At which biaxial strain in the (001) plane does the Fermi velocity of TiMo (Cmmm) come to 5.00 ×10⁵ m/s, within 0.02 ×10⁵ m/s? This was answered with LDA calculations in Quantum ESPRESSO. Runs were possible only at -1.5, -0.75, 0, +0.75 and +1.5 %.

The search started at -1.5 %, which gave 4.80 ×10⁵ m/s. The search opened at an extreme setting. The value there was under the target, so the next run moved inward to -0.75 %, which yielded 4.92 ×10⁵ m/s.

The last two results, joined by a straight line, pointed to about -0.25 %. The nearest setting was 0 %, which gave 5.01 ×10⁵ m/s. This was within the tolerance, and the search for 5.00 ×10⁵ m/s ended after three runs.